### Tuning the band gap of BN (P6_3/mmc) by pressure

Goal: find the pressure that brings the band gap of BN (P6_3/mmc) to 3.18 eV, give or take 0.02 eV. Method: rev-vdW-DF2, code: Quantum ESPRESSO. Only 0, 1.5, 3 and 4.5 GPa are available as settings for a run.

We start at 0 GPa and get 3.52 eV. The first run sat at one end of the available range and came out too high, so only settings on one side remain. The next run uses 3 GPa and gives 3.19 eV. The run at 3 GPa gives 3.19 eV, within tolerance. We needed two runs to get there.